The strain along [001] under uniaxial stress at which the mean nearest-neighbour distance of Ag6AuPd (P4/mmm) attains 2.851 Å, to within 0.001 Å, is to be determined. For this purpose, calculations are carried out with EAM using LAMMPS 22 Jul 2025. The settings open to calculation are restricted to -3, -2, -1 and 0 %.

A first calculation is made at 0 %, giving 2.854 Å.

The value obtained so far is too high. Since stretching a crystal usually moves its atoms apart, the next run is made at −1 %, which gives 2.849 Å. The search ends without a setting that satisfies the tolerance. The target of 2.851 Å is enclosed by the results for −1 % and 0 %, two neighbouring settings, and the smaller deviation is found at −1 %, where the value is 2.849 Å. Linear interpolation places the target at about −0.6 %.